Target: a density of 2.90 g/cm³, within 0.10 g/cm³. Candidates: 8 crystals that contain sulfur. Each is calculated in turn with PET-OMAD-S, using UPET.

The table lists the known mean atomic mass of each candidate.

<table>
<tr><th>candidate</th><th>mean atomic mass (u)</th></tr>
<tr><td>Zn2TeS (P-4m2)</td><td>72.60</td></tr>
<tr><td>Ti2P4S (P-6m2)</td><td>35.96</td></tr>
<tr><td>Al2W2SO7 (Imm2)</td><td>47.14</td></tr>
<tr><td>SrAs2S6 (P-31m)</td><td>47.76</td></tr>
<tr><td>AlGaAg2Se2S2 (C2)</td><td>66.81</td></tr>
<tr><td>Cu4Bi3SbS8 (Pm)</td><td>78.71</td></tr>
<tr><td>Zn3BeSeS3 (R3m)</td><td>47.54</td></tr>
<tr><td>CaMoS4 (I4_1/a)</td><td>44.04</td></tr>
</table>

For crystals that contain sulfur, a higher mean atomic mass has mostly gone with a higher density in earlier results, and the choice follows this. For AlGaAg2Se2S2, the first candidate, the density is 4.95 g/cm³. The value exceeds the target, so the choice moves to a lower mean atomic mass. CaMoS4 (44.04 u) gives 3.20 g/cm³. The last two results give a linear estimate of about 40.14 u for the mean atomic mass. Among the rest, Ti2P4S (35.96 u) is nearest. It gives 2.86 g/cm³. This is the crystal sought, and the search stops here after three runs.